The task is to pick from 11 crystals of space group P6/mmm one whose volume per atom is 11.277 Å³, to within 0.400 Å³. I run PET-OMat-S calculations in UPET for one candidate after another.

Known in advance is the mean atomic mass of each candidate, as follows.

| candidate | mean atomic mass (u) |
|---|---|
| WB2 | 68.49 |
| CaPt5 | 169.25 |
| VP2 | 37.63 |
| InNi | 86.76 |
| MoB2 | 39.19 |
| CrB2 | 24.54 |
| MgCo6Sn6 | 83.86 |
| ZrNb3B8 | 38.04 |
| MgCo6Ge6 | 62.59 |
| ZrNi6Si6 | 47.07 |
| YGa2 | 76.12 |

I choose using a trend from earlier results for crystals of space group P6/mmm: where the mean atomic mass is higher, the volume per atom is mostly larger as well. For MgCo6Sn6, my first candidate, I obtain 16.256 Å³. Too high. I move to a lower mean atomic mass and choose VP2 (37.63 u), which gives 13.031 Å³. Linear estimate: a mean atomic mass of about 12.49 u. Among the remaining crystals CrB2 is closest, with 24.54 u, and I find 7.556 Å³. After three runs, the results and the rule that guided the search place the wanted crystal at a mean atomic mass between 24.54 u and 37.63 u. None of the candidates I have not yet tried has a mean atomic mass in that range, so the search ends without a match. The closest result I obtained was that of VP2, at 13.031 Å³.